Matching a required band gap within crystals that contain magnesium

Sought: one of 13 crystals that contain magnesium with a band gap of 3.7 eV, within 0.4 eV. Candidates are calculated one at a time with G0W0@PBEsol in VASP. Geometries come from a prior relaxation with PBEsol.

The candidates and their known mean atomic mass are as follows.

<table>
<tr><th>candidate</th><th>structure</th><th>mean atomic mass (u)</th></tr>
<tr><td>LiMgAlF6</td><td>P312</td><td>19.14</td></tr>
<tr><td>LiMgP</td><td>half-Heusler</td><td>20.74</td></tr>
<tr><td>K2MgH4</td><td>I4/mmm</td><td>15.22</td></tr>
<tr><td>MgZnO2</td><td>P3m1</td><td>30.42</td></tr>
<tr><td>MgZnTeSe</td><td>Pmm2</td><td>74.06</td></tr>
<tr><td>Mg2ZnO3</td><td>I4/mmm</td><td>27.00</td></tr>
<tr><td>Mg2HfTiO6</td><td>R3</td><td>37.10</td></tr>
<tr><td>MgF2</td><td>Pa-3</td><td>20.77</td></tr>
<tr><td>MgC2</td><td>C2/c</td><td>16.11</td></tr>
<tr><td>MgSe</td><td>NiAs type</td><td>51.64</td></tr>
<tr><td>CaMg2Sb2</td><td>P-3m1</td><td>66.44</td></tr>
<tr><td>MgCd3Se2S2</td><td>P3m1</td><td>72.95</td></tr>
<tr><td>LaMg2SbO6</td><td>R-3</td><td>40.53</td></tr>
</table>

For crystals that contain magnesium, earlier results link a higher mean atomic mass to a smaller band gap in most cases. The choice follows this rule. Starting with LaMg2SbO6 gives a band gap of 5.4 eV. The value lies above the target, so MgSe is chosen for its higher mean atomic mass, 51.64 u. It yields 3.5 eV. The result is within the tolerance. This crystal is the one sought, found after two runs.